This section looks among 13 crystals that contain chlorine for one whose bulk modulus lies within 1.00 GPa of 22.50 GPa. Each candidate was calculated in turn with PBE+D3(BJ) in the unnamed plane-wave code.

For each candidate, the formation energy was already available from earlier calculations. These values are as follows.

| candidate | structure | formation energy (eV/atom) |
|---|---|---|
| Cu2WP2Cl2 | Fmm2 | -0.0486 |
| CaMg3Cl8 | C2/m | -2.1295 |
| TaNbBr5Cl3 | P1 | -1.2240 |
| Zn2NCl | R3m | -0.3099 |
| Ca3MgCl8 | C2/m | -2.4026 |
| CaCdCl4 | P2/m | -1.8697 |
| GaCuCl4 | P2/m | -0.8857 |
| LuYCl6 | C2 | -2.4009 |
| LuTlAsCl | R3m | -1.1647 |
| ZnCdCl4 | C2/m | -1.1918 |
| Cd3Br5Cl | Cm | -1.0944 |
| ScNbCl8 | P2 | -1.6771 |
| Ti2Cd2P3Cl3 | C2/m | -0.6520 |

In earlier results for crystals that contain chlorine, those with a higher formation energy mostly had a higher bulk modulus. I relied on this when choosing the next candidate.

I began with Cd3Br5Cl, which gave 18.84 GPa. This is too low, so I turned to a crystal with a higher formation energy: GaCuCl4, whose formation energy is -0.8857 eV/atom. It gave 22.35 GPa. With this result inside the tolerance, this crystal is the one sought, found after two runs.